# Adjusting pressure to reach a set lattice parameter c in Cd3SnTe2S2 (P4/mmm)

Runs with PBEsol in the unnamed plane-wave code were made to find the pressure at which Cd3SnTe2S2 (P4/mmm) had a lattice parameter c of 11.71 Å, within 0.01 Å. Only the settings 0, 0.5, 1 and 2 GPa were available for the runs.

At 2 GPa, the first run gave 11.61 Å. At this point the result was too low. It is known that pressure usually shortens the lattice parameters. The search therefore moved to 1 GPa, which gave 11.68 Å.

From the last two runs, a linear estimate placed the target near 0.57 GPa. The nearest available setting, 0.5 GPa, gave 11.72 Å. This value was accepted as within the tolerance, which ended the search.